At which pressure does the lattice parameter c of Ga2S3 (Cc) reach 6.9896 Å, within 0.0100 Å? Calculations with r2SCAN in the unnamed plane-wave code answer this. Calculations are available only at the following settings: 0, 2, 4 and 8 GPa.

The search begins at 0 GPa, where the result is 7.0598 Å.

The value so far is too high. Since pressure usually shortens the lattice parameters, the next setting should lie on the side this indicates, so we try 4 GPa. It gives 6.9193 Å.

From a straight line through the two most recent results, the target lies at about 2.0 GPa. So the next run is at 2 GPa, the nearest available setting. It gives 6.9849 Å.

That is close enough to 6.9896 Å, and the search stops after three runs.